This section determines the pressure at which CO2 (Cmce) has an effective hole mass of 4.21 mₑ, to within 0.30 mₑ, using mBJ calculations in VASP. I took the structures from an earlier relaxation with HSE06+D3. I could run the calculations only at the following settings: 0, 2, 4 and 6 GPa.

I began at 4 GPa, which gave 3.28 mₑ. As the result was below the target and its direction of change was not yet known, I tried 0 GPa next and obtained 4.96 mₑ. From a straight line through the previous two runs, I estimated about 1.8 GPa. The nearest setting available was 2 GPa, where the value came out as 3.32 mₑ. The search ended without a match. The target of 4.21 mₑ falls between the results for the neighbouring settings 0 GPa and 2 GPa, but both lie outside the tolerance. I report 0 GPa as the closest, at 4.96 mₑ, and linear interpolation places the target near 0.9 GPa.